Determination of the biaxial strain in the (001) plane that yields a prescribed density in YGaH2O4 (Pm)

Calculations with PBE in VASP are used to find the biaxial strain in the (001) plane for which YGaH2O4 (Pm) attains a density of 4.840 g/cm³, to within 0.008 g/cm³. The settings considered here are restricted to -3, -2, -1 and 0 %.

An initial run is made at -2 % and results in 4.785 g/cm³. It is known that stretching a crystal usually lowers its density. With the current value too low, the calculation was therefore repeated at -3 %, which yielded 4.842 g/cm³. With this value, the target of 4.840 g/cm³ is met within the tolerance, so the search was ended after two runs.